## Screening crystals that contain bismuth for a set minimum direct gap

The task: find, among 13 crystals that contain bismuth, a crystal whose minimum direct gap comes within 0.080 eV of 0.608 eV. VASP computes one candidate after the other with PBE.

Earlier calculations already give the volume per atom of each candidate, listed below.

| candidate | structure | volume per atom (Å³) |
|---|---|---|
| YScAlBiO6 | R3 | 12.748 |
| TaPb2BiO6 | I4/m | 15.399 |
| Cs3Bi | Fm-3m | 53.885 |
| CuBiSCl2 | Cmcm | 22.676 |
| Ga2InBiO6 | R3 | 12.426 |
| BiSbO4 | I4_1/a | 14.073 |
| Cs4NbBiCl12 | P-3m1 | 37.054 |
| Li2NbBiO6 | Amm2 | 15.377 |
| LiBiO3 | R-3 | 13.050 |
| LiBiI4 | Imma | 40.844 |
| Ca4Bi2O | I4/mmm | 26.973 |
| LiHf2BiO6 | P4/mmm | 13.729 |
| NbBiO4 | P2/c | 13.609 |

Among crystals that contain bismuth, a larger volume per atom mostly goes with a smaller minimum direct gap, according to earlier results. The search uses this to pick its next candidate. The search starts with NbBiO4. Its minimum direct gap is 2.263 eV. Since the value lies above the target, we choose LiBiI4 for its larger volume per atom, 40.844 Å³. Its result is 1.743 eV. To bring the value down, we try Cs3Bi, with a volume per atom of 53.885 Å³, which is larger. It returns 0.535 eV. This is the crystal the search is after, found after three runs.